A target volume per atom of 12.089 Å³ for Li2CN2 (I4/mmm), within 0.050 Å³, is approached by varying the biaxial strain in the (001) plane, with each run computed using PBEsol in Quantum ESPRESSO 7.5. Runs could be performed at -3, -1.5, 0, +1.5 and +3 % only.

An initial run at 0 % yields 11.632 Å³.

The value obtained so far was too low. Since stretching a crystal usually gives it more volume, the search was moved to +3 %, where 12.101 Å³ was obtained. The target of 12.089 Å³ is thus met within the tolerance, and no further runs were required.